# Search among crystals of space group Pmmm for a given mean nearest-neighbour distance

Goal: which of 13 crystals of space group Pmmm has a mean nearest-neighbour distance of 2.2570 Å, within 0.0300 Å? Mean nearest-neighbour distance calculated one candidate at a time, with PBEsol in Quantum ESPRESSO 7.5.

Mean atomic mass for all candidates, known beforehand:

| candidate | mean atomic mass (u) |
|---|---|
| TiWO4 | 49.28 |
| MgAgHBr2 | 58.60 |
| AlCuRe2 | 115.74 |
| SiGeO4 | 27.45 |
| Nb4AlGa3 | 75.97 |
| Ti2VWSi4 | 55.36 |
| Cu3Pd3Si2 | 70.76 |
| HfTi2WO8 | 48.84 |
| IrRuWMo | 143.27 |
| YAl3N4 | 28.23 |
| TiAlCoPt | 82.22 |
| AlCoNiPt | 84.92 |
| Zr5HfN6 | 59.89 |

We pick using a trend seen before in crystals of space group Pmmm. Those with a higher mean atomic mass mostly have a larger mean nearest-neighbour distance. The trend is not assumed beyond crystals of space group Pmmm.

Started with TiAlCoPt. Got 2.5986 Å.

Too high. Next comes HfTi2WO8, whose mean atomic mass is lower at 48.84 u. Its result is 1.9770 Å.

Linear estimate: mean atomic mass near 63.88 u. Nearest remaining candidate is Zr5HfN6, at 59.89 u. Got 2.2621 Å.

Result for Zr5HfN6 is 2.2621 Å, close enough to 2.2570 Å. Search ends after three runs.